The aim is a minimum direct gap of 2.776 eV (within 0.090 eV) among 10 crystals that contain aluminium. PBE+D3 calculations in SIESTA treat one candidate at a time. Before the present calculations, each structure was relaxed with PBEsol.

Known values of mean atomic mass for all candidates are given in the following table.

```
candidate   structure  mean atomic mass (u)
AlGaIn2As4        I-4                  78.3
Al3InAs2N2         C2                  46.7
InAlN2           P3m1                  42.5
Al8AsP7            Cm                  31.7
Al5C3N       P6_3/mmc                  20.5
AlN          wurtzite                  20.5
GaAlN2           R-3m                  31.2
AlGaIn2Sb4        I-4                 101.7
Al3GaIn2N6         Cm                  38.7
Al2In3As5        Imm2                  77.3
```

Among crystals that contain aluminium, a higher mean atomic mass has mostly gone with a smaller minimum direct gap in earlier results. The choice of candidates follows this trend.

For AlGaIn2As4, the first candidate, the calculated minimum direct gap is 0.581 eV. Next is GaAlN2, whose mean atomic mass of 31.2 u is lower. Its result is 2.832 eV. Since this agrees with the target of 2.776 eV, the search ends with this crystal.